This search looks for a crystal with a work function of 3.91 eV, within 0.04 eV, among 10 films that contain gold. Each candidate is calculated separately with PBEsol as implemented in Quantum ESPRESSO 7.5. The mean nearest-neighbour distance of each candidate is known from earlier calculations and is listed below.

\begin{tabular}{lrrr}
\hline
candidate & crystal structure & film & mean nearest-neighbour distance (Å) \\
\hline
TiAu4(001) & I4/m & 5.9 Å & 2.7798 \\
CuAu2(0001) & P-3m1 & 19.8 Å & 2.6529 \\
Ni2AuSn(110) & Heusler & 6.5 Å & 2.5935 \\
Ca3Au(100) & Pnma & 11.7 Å & 2.9820 \\
In4Au(001) & Ccce & 9.6 Å & 2.7729 \\
CuAu3Sn4(100) & C2/m & 5.4 Å & 2.6529 \\
Li2Al3Au3(111) & – & 9 Å, Al at the surface & 2.6787 \\
NiAu(001) & C2/m & 4.3 Å & 2.5046 \\
AuRhPb4(100) & I422 & 10.4 Å & 2.8150 \\
CuAgAuSn(11-20) & P3m1 & 8.4 Å & 2.5670 \\
\hline
\end{tabular}

Earlier results show that for films that contain gold the work function is mostly smaller when the mean nearest-neighbour distance is larger. The choice of candidates follows this trend. For the first candidate, CuAu3Sn4(100), the work function comes out as 4.57 eV. With the value too high, the next choice is TiAu4(001), whose mean nearest-neighbour distance of 2.7798 Å is larger. The calculation gives 4.61 eV. For TiAu4(001), the result departs from the target instead of approaching it. This indicates that the mean nearest-neighbour distance does not account for everything. The search continues nonetheless. Since the value exceeds the target, the search moves to a larger mean nearest-neighbour distance and takes Ca3Au(100) (2.9820 Å). Its result is 2.87 eV. A straight line through the last two results places the target at a mean nearest-neighbour distance of about 2.8611 Å. Of the remaining candidates, AuRhPb4(100) comes closest, at 2.8150 Å, and gives 3.88 eV. This lies within the tolerance, which identifies this crystal as the one sought.